Question: at which pressure does the mean nearest-neighbour distance of BaPbSO2 (P4/mmm) reach 2.493 Å, within 0.002 Å? Calculations with PBE in CP2K 2026.2 are used to answer it. Runs are available only at 0, 1.5, 3 and 4.5 GPa.

The first run, at 0 GPa, gives 2.511 Å. The value so far is too high. Since pressure usually brings the atoms closer together, the next run moves to 3 GPa, which gives 2.478 Å. From the last two points, a linear estimate places the target at about 1.6 GPa. The run at 1.5 GPa, the closest setting, returns 2.494 Å. That is within tolerance of the target, so the search stops here.